This search looked for the strain along [100] under uniaxial stress at which Hf2TiVN4 (P4mm) had a density of 10.21 g/cm³, within 0.01 g/cm³. All runs used r2SCAN in VASP 6.6.1. Only the settings -3.6, -2.4, -1.2 and 0 % were accessible to the calculations.

We started at 0 %, which gave 10.09 g/cm³.

So far the value had been too low. It is established that stretching a crystal usually lowers its density, so -2.4 % was chosen for the next run, and it gave 10.21 g/cm³. With this result inside the tolerance, the search was complete after two runs.